### Screening films that contain aluminium for a wanted minimum direct gap

The task is to find, among 10 films that contain aluminium, a crystal with a minimum direct gap of 2.800 eV, to within 0.090 eV, calculating one candidate at a time with PBEsol in the unnamed code.

Each candidate's mean nearest-neighbour distance is already known from earlier calculations, and the table below lists them:

<table>
<tr><th>candidate</th><th>crystal structure</th><th>film</th><th>mean nearest-neighbour distance (Å)</th></tr>
<tr><td>AlGaInSb3(100)</td><td>Imm2</td><td>8.9 Å</td><td>2.681</td></tr>
<tr><td>TaAlO4(010)</td><td>Pbcn</td><td>11.3 Å</td><td>1.837</td></tr>
<tr><td>AlAuAsBr(010)</td><td>Cc</td><td>9.1 Å</td><td>2.422</td></tr>
<tr><td>AlInAsP(11-20)</td><td>R3m</td><td>8.1 Å</td><td>2.428</td></tr>
<tr><td>AlIn2P3(11-20)</td><td>P3m1</td><td>8.1 Å</td><td>2.430</td></tr>
<tr><td>Al2GaAs3(11-20)</td><td>P3m1</td><td>6.0 Å</td><td>2.442</td></tr>
<tr><td>AlP(11-20)</td><td>wurtzite</td><td>5.8 Å</td><td>2.331</td></tr>
<tr><td>AlGa4SbAs4(010)</td><td>Cm</td><td>8.2 Å</td><td>2.457</td></tr>
<tr><td>AlN(10-10)</td><td>wurtzite</td><td>10.8 Å</td><td>1.840</td></tr>
<tr><td>Al2TeC(11-20)</td><td>R3m</td><td>9.1 Å</td><td>2.100</td></tr>
</table>

What guides the choice is a trend in earlier results for films that contain aluminium: where the mean nearest-neighbour distance is larger, the minimum direct gap is mostly smaller.

1. Beginning with AlAuAsBr(010), we get a minimum direct gap of 1.758 eV.
2. Since that is too low, Al2TeC(11-20), with a smaller mean nearest-neighbour distance of 2.100 Å, is next. Result: 0.585 eV.
3. The result for Al2TeC(11-20) moved away from the target, against the rule of thumb, so the mean nearest-neighbour distance isn't the whole story. Still, the search goes on. We're below the target, so we pick TaAlO4(010), whose mean nearest-neighbour distance of 1.837 Å is smaller. That gives 3.427 eV.
4. Following a straight line through the last two results lands at a mean nearest-neighbour distance near 1.895 Å. AlN(10-10), at 1.840 Å, is the nearest remaining match, and it gives 2.771 eV.

That matches the target of 2.800 eV, so this is the crystal the search was after.